The aim is to find which of 13 crystals of space group P1 that contain nitrogen has a band gap of 4.4 eV within 0.2 eV. Calculations with r2SCAN in VASP 6.6.1 treat the candidates one after the other.

The following table collects the mean nearest-neighbour distance of each candidate as obtained in earlier calculations.

```
candidate     mean nearest-neighbour distance (Å)
Mg4Si3GeN8                                   1.83
YAlIn2N4                                     2.01
Al5Ga3N8                                     1.90
Zn4SiGeSn2N8                                 1.89
Si11GeN16                                    1.73
Sc3Al2InN6                                   2.10
Zn5CdW2N8                                    1.95
YZn2InSi2N6                                  1.85
Zr3Si6Ge3N16                                 1.77
Al7GaP4N4                                    2.02
Hf3Si6Ge3N16                                 1.77
Zr2Zn4SiGeN8                                 1.89
CuAsN2                                       1.83
```

The choice of candidates follows a trend seen in earlier results for crystals of space group P1 that contain nitrogen. In these, a larger mean nearest-neighbour distance usually comes with a smaller band gap. Our first calculation, for Zn5CdW2N8, gives 2.6 eV. The value falls short of the target. We therefore choose Mg4Si3GeN8, whose mean nearest-neighbour distance is smaller at 1.83 Å, and obtain 4.4 eV. This makes it the crystal sought, and the search stops here.